Using VASP 6.6.1 with PBEsol, a series of runs is made to locate the biaxial strain in the (10-10) plane at which the density of Cr2AlC (P6_3/mmc) matches 5.57 g/cm³ to within 0.02 g/cm³. It should be borne in mind that the workflow permits runs at -2, -1, 0, +1 and +2 % alone.

At -2 %, the starting point, the result is 5.67 g/cm³.

The value so far is too high. Since stretching a crystal usually lowers its density, the next setting lies on the side this indicates, and -1 % gives 5.58 g/cm³.

The result is within tolerance, which concludes the search.